The aim is to find the biaxial strain in the (0001) plane at which LiNbS3 (R3c) has a volume per atom of 19.153 Å³, within 0.020 Å³. Each run is a PET-OMAD-S calculation in UPET. Runs are possible at 0, +0.5, +1 and +1.5 % only.

At +1 %, the result is 19.025 Å³. The current value is too low. Since stretching a crystal usually gives it more volume, the next run uses +1.5 %, which gives 19.141 Å³. This matches the target within tolerance. Two runs in total.